# Crystals that contain aluminium: a search by minimum direct gap

Which of 12 crystals that contain aluminium has a minimum direct gap of 1.1 eV, within 0.2 eV? I calculate the minimum direct gap with HSE06 in VASP, one candidate at a time. The crystal structures come from an earlier relaxation with PBE. For each candidate I already have the mean atomic mass, shown in the table below.

| candidate | mean atomic mass (u) |
|---|---|
| Al4As3P (P-43m) | 45 |
| LuSc2AlO6 (R3) | 39 |
| Al4B3P7 (Cm) | 26 |
| AlInP2 (P3m1) | 51 |
| VAlFe2 (Heusler) | 47 |
| AlGa3InSb5 (R3m) | 96 |
| Al2B3N5 (Cm) | 16 |
| AlIn3N4 (P3m1) | 53 |
| GaAlP2 (P3m1) | 40 |
| MgAlGaO4 (R3m) | 26 |
| TaAlSi2O8 (I-4m2) | 33 |
| AlBSbP (P3m1) | 48 |

To pick candidates, I rely on what earlier results show for crystals that contain aluminium: those with a higher mean atomic mass mostly have a smaller minimum direct gap.

1. I start with LuSc2AlO6. The calculation gives 6.4 eV.
2. I need a lower value, so I go to a crystal with a higher mean atomic mass. For AlGa3InSb5, with 96 u, I get 0.3 eV.
3. This is too low, so I take a crystal with a lower mean atomic mass next: AlIn3N4, whose mean atomic mass is 53 u. It gives 1.2 eV.

That fits 1.1 eV within the tolerance, and the search ends after three runs.